This search looks for a volume per atom of 20.29 Å³, within 0.60 Å³, among 8 crystals of space group P3m1, calculating one candidate at a time with PBE in the unnamed code. The candidates and their known mean atomic masses:

| candidate | mean atomic mass (u) |
|---|---|
| Zn3O | 53.0 |
| GaAs3 | 73.6 |
| AlB2As3 | 45.6 |
| Ga3BSb2 | 77.2 |
| Sn2H3Br | 53.4 |
| ZnS | 48.7 |
| MgZn4O | 50.3 |
| Ge2SnTe3 | 107.8 |

In earlier results for crystals of space group P3m1, those with a higher mean atomic mass mostly have a larger volume per atom. The choice of candidate follows this trend.

For AlB2As3, the first candidate, the volume per atom comes out as 16.85 Å³. Since the result lies below the target, Sn2H3Br comes next, with a higher mean atomic mass of 53.4 u. Its value is 31.50 Å³. By a linear estimate from the last two results, the target lies near a mean atomic mass of 47.4 u. The closest candidate left is ZnS (48.7 u), which yields 20.17 Å³. That matches the target of 20.29 Å³, so this is the crystal sought. The search ends after three runs.